## Finding the strain along [001] under uniaxial stress that gives CuAu (P4/mmm) a chosen transverse strain

This section searches for the strain along [001] under uniaxial stress that brings the transverse strain of CuAu (P4/mmm) to 1.56 %, to within 0.10 %, using r2SCAN calculations in the unnamed code. For this question the available settings are -3, -1.5, +1.5 and +3 %. No other values can be computed.

The result of the first run, at +1.5 %, is -0.66 %. It is known that a crystal that is stretched in one direction usually shrinks across it. As the value obtained so far is too low, the search moves to -3 %, and the result there is 1.56 %. This is close enough to the target to fall within the tolerance, and the search finishes with two runs.